**Adjusting thickness of a film with (110) faces to reach a target ionisation energy for InN (zinc blende)**

Question: at which thickness of a film with (110) faces does the ionisation energy of InN (zinc blende) reach 5.55 eV, within 0.01 eV? Answered with r2SCAN calculations in GPAW 26.7.0. Only the settings 3.5, 7.1, 10.6 and 14.1 Å are open for runs.

First run at 7.1 Å: 5.39 eV. This is too low, but one point gives no direction. Trying 10.6 Å, which gives 5.33 eV. That went the wrong way. Trying 3.5 Å instead gives 5.55 eV. Within tolerance at 3.5 Å (5.55 eV). Total: three runs.